Sb2S3 (single layer): finding the strain along a shortest lattice vector under uniaxial stress that gives the wanted film height

For Sb2S3 (single layer), which strain along a shortest lattice vector under uniaxial stress gives a film height of 6.44 Å? A result within 0.01 Å counts. We find out with LDA in CP2K 2026.2. Keep the available settings in mind. They are 0, +1.2, +2.4 and +4.8 %, and nothing in between.

The first run, at 0 %, gives 6.47 Å.

The first run sat at one end of the settings, and the value was too high. There is nowhere to go but the other way. So the next run uses +2.4 %, which gives 6.41 Å.

The linear estimate from the last two runs is about +1.2 %. The nearest setting is +1.2 %. There we get 6.44 Å.

The search ends here, after three runs, since this result meets the target within the tolerance.